**Screening crystals of space group I4_1/a for a target lattice parameter a**

The goal is to find, among 10 crystals of space group I4_1/a, a crystal with a lattice parameter a of 5.31 Å. A deviation of 0.02 Å is accepted. The lattice parameter a of each candidate is computed separately with WC in SIESTA 5.4.2.

Each candidate's mean atomic mass is already known. The table below shows these values.

```
candidate	mean atomic mass (u)
TiSnO4	38
SbAsO4	43
LaAsO4	46
ZrTiO4	34
NaReO4	46
BaMoSe4	92
WPbO4	76
MgCu2O4	31
ZrHfO4	56
AgReO4	60
```

Earlier results indicate a rule for crystals of space group I4_1/a. Those with a higher mean atomic mass mostly show a larger lattice parameter a. The search relies on this rule. Candidate one is SbAsO4. Its calculated lattice parameter a is 5.07 Å. The result falls short of the target. So we choose ZrHfO4, whose mean atomic mass is higher at 56 u. Its result is 5.06 Å. Against the trend, ZrHfO4 gives a result further from the target. The search goes on, with mean atomic mass as a guide but not a rule. Since the result is too low, AgReO4 is taken next, with its higher mean atomic mass of 60 u. It gives 5.31 Å. This matches the target of 5.31 Å within the tolerance. It is the crystal that was sought.